**Choosing the biaxial strain in the (0001) plane that gives Mg2SiGeO6 (R3) a target band gap**

The band gap of Mg2SiGeO6 (R3) is to be brought to 4.103 eV, within 0.040 eV, by choosing the biaxial strain in the (0001) plane. Calculations use PBE+D3(BJ) in CP2K. All crystal structures had previously been relaxed using PBEsol. Only the settings -2, -1, 0, +1 and +2 % are available for calculation.

Run 1 is at −2 % and gives 4.981 eV. At the starting setting, which lies at one end of the range, the value came out too high. All remaining candidates lie on one side of this setting. Of these, −1 % was run next. Its result is 4.800 eV. A linear estimate from the last two runs places the target near +2.9 %. The run at +2 %, the nearest available setting, gives 4.104 eV. The deviation from 4.103 eV is within the tolerance. In total, the search took three runs.

The runs described above are summarized below in the order in which they were performed.

\begin{tabular}{lr}
\hline
strain (\%) & band gap (eV) \\
\hline
-2 & 4.981 \\
-1 & 4.800 \\
2 & 4.104 \\
\hline
\end{tabular}